Calculations with PBEsol, run in VASP 6.6.1, can tell us at which strain along [1-100] under uniaxial stress the uniaxial stress of GaInN2 (P3m1) comes to 1.56 GPa, within a tolerance of 0.30 GPa. Only the following settings can be computed: -1.5, -0.75, +0.75 and +1.5 %.

We begin at +1.5 %, which gives 2.90 GPa.

The value so far is too high. Since more stretching needs more tensile stress, the next setting to try is +0.75 %, on the side this points to. It gives 1.45 GPa.

This is close enough to the target of 1.56 GPa, so the search stops after two runs.

Between the calculated points, the exact value of 1.56 GPa would fall at roughly +0.807 %.